Which of the crystals that contain lithium meets a set transverse speed of sound

Which of 9 crystals that contain lithium has a transverse speed of sound of 3.68 km/s, within 0.06 km/s? We calculate the transverse speed of sound one candidate at a time with MACE-MPA-0 in MACE.

The candidates and their known mean atomic masses are as follows.

| candidate | structure | mean atomic mass (u) |
|---|---|---|
| Li4Mg2SiSn | Cmm2 | 27.9 |
| Li4SnO4 | Cmcm | 23.4 |
| LiAlPtSn | F-43m | 86.9 |
| Li2AgP | P6_3/mmc | 38.2 |
| NaLiTa2O6 | Cmmm | 48.8 |
| Li16Nb2P8O | R-3 | 20.8 |
| LiAgB2O4 | I-4 | 25.1 |
| Li4CoCuO4 | P2/m | 21.4 |
| LiBiO3 | R-3c | 52.8 |

For crystals that contain lithium, earlier results mostly pair a higher mean atomic mass with a lower transverse speed of sound. Candidates are picked with this in mind. We start with LiBiO3, which gives 2.68 km/s. With the result too low, we turn to Li4Mg2SiSn, which has a lower mean atomic mass (27.9 u). Result: 3.15 km/s. Below target, so we choose a lower mean atomic mass. Li16Nb2P8O (20.8 u) gives 3.71 km/s. That matches the target of 3.68 km/s, and the search among crystals stops here.